## Tuning the minimum direct gap of Ta2O5 (Cmmm) through the biaxial strain in the (010) plane

This part of the report searches for the biaxial strain in the (010) plane that gives Ta2O5 (Cmmm) a minimum direct gap of 4.71 eV, within 0.01 eV, based on calculations with HSE06@PBE in GPAW 26.7.0. For the structures, I used geometries that had been relaxed earlier with LDA. Only the settings -1.5, -1, -0.5 and 0 % were available for the runs.

A first run was made at 0 % and gave 4.60 eV. A value below the target was obtained in the first run, which used a setting at one end of the range. The search is therefore continued on the one remaining side, with −0.5 %. The result is 4.67 eV. The last two runs give a straight line that meets the target at roughly −0.79 %, and the run at the closest available setting, −1 %, gives 4.70 eV. This value is sufficiently close to the target, and so no further runs were needed.